## Finding the share of N replaced by P that gives YSc3In2N6 (C2/m) a chosen volume per atom

The question here is at which share of N replaced by P the volume per atom of YSc3In2N6 (C2/m) reaches 12.35 Å³, within 0.40 Å³. We answer it with calculations using MACE-MPA-0 in MACE 0.3.16. Results can be looked up for the settings 0, 33.3, 50, 83.3 and 100 %, but not for any intermediate setting.

The search begins with a run at 33.3 %. The result is 15.09 Å³.

This value is too high. With only one run we cannot tell in which direction to move, so we try 83.3 % next and get 19.10 Å³.

Wrong direction. The next run is on the other side, at 0 %, and gives 12.55 Å³.

With this result the target of 12.35 Å³ is met, and the search ends.